At which strain along [100] under uniaxial stress does the minimum direct gap of AlGa3InN5 (Cm) reach 1.06 eV, within 0.01 eV? Calculations with PBE in Quantum ESPRESSO answer this. Only the values 0, +1, +2 and +3 % can be sampled in the calculations.

The search begins at 0 %, which gives 1.24 eV. Run one used the outermost setting, and the value came out too high. The remaining settings are all on one side. The search moved to +2 %. This run gave 1.13 eV.

A straight line through the last two runs reaches the target at about +3.3 %. The nearest available setting is +3 %, which gives 1.06 eV. The result is within the tolerance, so the search stops. In total we made three runs.